Finding a crystal with the right mean nearest-neighbour distance among crystals that contain oxygen

Using MACE-MPA-0 in MACE 0.3.16, we calculate the mean nearest-neighbour distance of one candidate at a time, looking among 12 crystals that contain oxygen for one that gives 1.9179 Å within 0.0200 Å. For every candidate, the mean atomic mass is already known. The table lists it.

```
candidate    structure  mean atomic mass (u)
MgNi4O8           R-3m                    30
MnGa4FeO8        F-43m                    37
Cr2BiSbO6           R3                    53
ScAlIn2O6       P4/mmm                    40
NaGaO2          Pna2_1                    31
Ba2SrHf3O9        Cmmm                    69
Rb3AuO           Pm-3m                    94
Sr2Sb2S3O2        C2/m                    61
Zr2HfNb2O10       R-3m                    47
CrCd2MoO8        I-4m2                    42
Y6TaNbO14         C2/m                    47
ZrHf3O8         P4/mmm                    63
```

Earlier results for crystals that contain oxygen show that those with a higher mean atomic mass mostly have a larger mean nearest-neighbour distance. We can use this to guide our choice.

The first candidate is ScAlIn2O6, and its mean nearest-neighbour distance comes out as 2.0686 Å. The result is above the target. Following the rule of thumb, we move to a lower mean atomic mass and choose NaGaO2 (31 u), which gives 1.9802 Å. We are above the target, so we go to MgNi4O8, whose mean atomic mass of 30 u is lower. This gives 1.9043 Å. This is within the tolerance of the target, so this crystal is the one we were looking for.